Searching gold-doped crystals for a given change in volume per atom

The aim is to find, among 11 gold-doped crystals, a crystal whose change in volume per atom is 1.2 % to within 0.1 %. Candidates were calculated one after another using r2SCAN in the unnamed code. Values of the distance to the site's neighbours from earlier calculations are available for all candidates and are shown in the table.

```
candidate	crystal structure	defect	mean distance to neighbours (Å)
MoN	P6_3/mmc	Au-doped, cell of 32 atoms	2.37
ZrAg	P4/nmm	Au-doped, cell of 32 atoms	3.13
ZnAlGaO4	Imma	Au-doped, cell of 28 atoms	2.13
PtSn2	fluorite	Au-doped, cell of 24 atoms	2.87
Ti2AlPt2P	R3m	Au-doped, cell of 24 atoms	2.63
InNi3	Cu3Au type	Au-doped, cell of 32 atoms	2.70
Cd3Hg3Te4Se2	Cm	Au-doped, cell of 24 atoms	2.71
Cu2GeO4	I4_1/amd	Au-doped, cell of 28 atoms	2.08
AlRu	CsCl type	Au-doped, cell of 32 atoms	2.62
Cs3K2AgSb2	R-3m	Au-doped, cell of 32 atoms	2.68
FeNi	P4/mmm	Au-doped, cell of 32 atoms	2.60
```

Among gold-doped crystals, a larger distance to the site's neighbours has in earlier results mostly gone together with a smaller change in volume per atom, and the search makes use of this.

A first calculation on Au-doped MoN yields 2.1 %. The next candidate is Au-doped FeNi, selected for its larger distance to the site's neighbours of 2.60 Å, since the previous value was too high. Its result is 2.1 %. As the result exceeds the target, the search moves to a larger distance to the site's neighbours. The next candidate, Au-doped Cd3Hg3Te4Se2 (2.71 Å), yields −1.5 %. The last two results define a straight line. It reaches the target at a distance to the site's neighbours of about 2.63 Å. Among those left, Au-doped Ti2AlPt2P is closest, at 2.63 Å, and gives 1.2 %. Since the value is within the tolerance, this crystal is identified as the one sought, and no further candidates need to be examined.